Among 11 crystals that contain indium, one with a band gap within 0.04 eV of 0.39 eV is sought. Calculations with LDA in GPAW 26.7.0 are run for one candidate at a time. The geometries come from an earlier relaxation with r2SCAN. Already available for all candidates is the mean atomic mass, given in this table.

| candidate | mean atomic mass (u) |
|---|---|
| InCoAuBi (Pmn2_1) | 144.93 |
| Nb6InPt (P-4m2) | 108.42 |
| ZnIn2S4 (spinel) | 60.47 |
| InCuSe2 (I-42d) | 84.08 |
| AlGaInP3 (P6_3mc) | 50.74 |
| GaInSe2 (I4/mcm) | 85.62 |
| In4TeSe2S (Cm) | 97.11 |
| GaIn3P4 (Amm2) | 67.26 |
| InAg2BSe4 (I-4) | 82.16 |
| InCuSe2 (P-4m2) | 84.08 |
| AlIn3B2N6 (Cm) | 39.76 |

Among crystals that contain indium, a higher mean atomic mass has mostly gone with a smaller band gap in earlier results, and the search uses this as a guide.

1. Starting with ZnIn2S4, the calculation gives 0.99 eV.
2. That is too high, so a crystal with a higher mean atomic mass comes next: Nb6InPt, with 108.42 u. It gives 0.00 eV.
3. A straight line through the last two results puts the target at a mean atomic mass of about 89.53 u. Of the remaining candidates, GaInSe2 comes nearest (85.62 u), and it gives 0.00 eV.
4. With the result too low, GaIn3P4 follows, having a lower mean atomic mass of 67.26 u. It gives 0.38 eV.

This crystal is the one that was looked for, found after four runs.